We had 17 crystals that contain germanium and wanted one with an effective electron mass of 0.62 mₑ, give or take 0.02 mₑ. Each candidate took its own r2SCAN calculation in VASP 6.6.1, one after the other. All the crystal structures had been relaxed beforehand with PBEsol, and those were the structures the calculations used. Here is the band gap for each candidate, as known from earlier calculations.

<table>
<tr><th>candidate</th><th>structure</th><th>band gap (eV)</th></tr>
<tr><td>GePbB2O6</td><td>R-3</td><td>4.297</td></tr>
<tr><td>GeSn3O8</td><td>C2/m</td><td>1.574</td></tr>
<tr><td>SiGeSn2O8</td><td>Cmmm</td><td>2.156</td></tr>
<tr><td>SiGeSn2O8</td><td>Pmmm</td><td>1.768</td></tr>
<tr><td>HfSiGeSnO8</td><td>C2</td><td>3.976</td></tr>
<tr><td>HfGeO4</td><td>P-4m2</td><td>1.664</td></tr>
<tr><td>MgGeN2</td><td>R-3m</td><td>2.987</td></tr>
<tr><td>SiGe4SnN8</td><td>Pm</td><td>2.334</td></tr>
<tr><td>MgGeN2</td><td>R3m</td><td>0.568</td></tr>
<tr><td>ZnGeBi2O6</td><td>R3</td><td>3.495</td></tr>
<tr><td>Mg2SiGeO6</td><td>Cc</td><td>4.078</td></tr>
<tr><td>SiGeCO6</td><td>P2</td><td>5.078</td></tr>
<tr><td>Si3Ge3N8</td><td>R-3m</td><td>3.179</td></tr>
<tr><td>HfZnGeSnO6</td><td>R3</td><td>2.288</td></tr>
<tr><td>ZrGeO4</td><td>R-3m</td><td>2.173</td></tr>
<tr><td>MgGa2GeN4</td><td>I-4</td><td>2.462</td></tr>
<tr><td>Zr2SiGeO8</td><td>C2</td><td>5.282</td></tr>
</table>

Earlier results for crystals that contain germanium showed that those with a larger band gap mostly had a larger effective electron mass. We used that to guide the choice.

The first candidate was SiGe4SnN8, and its effective electron mass came out as 0.27 mₑ. To bring the value up, the next pick had a larger band gap. It was GePbB2O6, whose band gap was 4.297 eV, and the result was 0.57 mₑ. A straight line through the last two results put the target at a band gap of about 4.624 eV. Of the crystals left, SiGeCO6 came nearest, with 5.078 eV, and it gave 0.62 mₑ. This was the crystal we wanted, so we stopped there.